### Biaxial strain in the (11-20) plane as a control on the mean nearest-neighbour distance of Zn6Hg2SeS7 (P3m1)

We ask at which biaxial strain in the (11-20) plane the mean nearest-neighbour distance of Zn6Hg2SeS7 (P3m1) reaches 2.3773 Å, within 0.0020 Å, and answer with PBE calculations in GPAW 26.7.0. Runs are available at -2, -1, 0, +1 and +2 % and at no other setting.

We start at 0 % and obtain 2.3884 Å. It is known that stretching a crystal usually moves its atoms apart. As the present result is too high, the search continues with −2 % and finds 2.3651 Å. Drawing a straight line through the last two results places the target near −1.0 %. We take −1 %, the nearest setting we can use, and obtain 2.3763 Å. With this the search reaches 2.3773 Å within the tolerance and stops.